### Screening crystals of three elements by effective electron mass

Target: an effective electron mass of 0.36 mₑ, within 0.02 mₑ. Candidates: 11 crystals of three elements. Method: r2SCAN+D3(BJ) in VASP 6.6.1, one candidate per run. From earlier calculations, the candidates have the following band gaps:

| candidate | structure | band gap (eV) |
|---|---|---|
| InSiTe3 | P-31m | 0.66 |
| Be2BrCl3 | Cm | 6.65 |
| WMo3S8 | Cm | 1.01 |
| Ga2TeS | R3m | 0.97 |
| Sb4Se3S3 | P2/m | 0.32 |
| K3ZnH5 | I4/mcm | 4.17 |
| In2TeSe | Pmn2_1 | 0.73 |
| Ga3InS4 | Cm | 1.74 |
| PdPt3S8 | R-3m | 0.56 |
| KBiO2 | R-3m | 1.19 |
| NbI2Cl2 | Immm | 1.19 |

Among crystals of three elements, earlier results link a larger band gap to a larger effective electron mass in most cases. The search uses this. The first candidate is NbI2Cl2, with an effective electron mass of 1.66 mₑ. Above the target. Next is Sb4Se3S3, whose band gap is smaller at 0.32 eV, giving 0.19 mₑ. A linear estimate gives a band gap of about 0.42 eV for the target. Among those left, PdPt3S8 with 0.56 eV is closest, and its value is 0.37 mₑ. This is the crystal the search was looking for.